Which of 15 crystals that contain zirconium has a Young's modulus of 295.61 GPa, within 10.00 GPa? To find out, the Young's modulus is calculated with MACE-MPA-0 in MACE for one candidate at a time.

Each candidate has a volume per atom known from earlier calculations. These values appear in the following table.

```
candidate           volume per atom (Å³)
Zr5Hf3N8 (P-6m2)                  12.035
BaZrAl4Au4 (P4mm)                 20.740
Zr2CN4 (P-3m1)                    12.816
ZrRu2Mo (P4/mmm)                  16.490
Zr2HfVS8 (C2/m)                   22.378
ZrHf3Te2S2O4 (P1)                 16.776
YZrCo6B4 (P6/mmm)                 10.532
Zr2TiSiO8 (I-4m2)                 12.072
ZrHfN2 (C2/m)                     11.949
Zr4AlC3 (P6_3/mmc)                15.266
Sr2ZrTiO6 (Amm2)                  13.586
Zr2HfN3 (I4/mmm)                  12.056
ZrTa2NbSi8 (Amm2)                 15.209
ZrHfSiGe (Pm)                     17.934
YbZrSi2 (Amm2)                    19.602
```

Among crystals that contain zirconium, a larger volume per atom has mostly gone together with a lower Young's modulus in earlier results, and the search makes use of this. For ZrTa2NbSi8, the first candidate, the calculation gives 248.25 GPa. Below the target as it is, this result calls for a crystal with a smaller volume per atom. The choice falls on Sr2ZrTiO6, with 13.586 Å³, which gives 124.23 GPa. Against expectation, the calculation for Sr2ZrTiO6 leads away from the target. Since the volume per atom does not account for everything, more candidates have to be tried. Since the value falls short of the target, the search moves to YZrCo6B4, whose volume per atom of 10.532 Å³ is smaller. Its result is 300.82 GPa. This crystal is the one sought, and the search ends after three runs.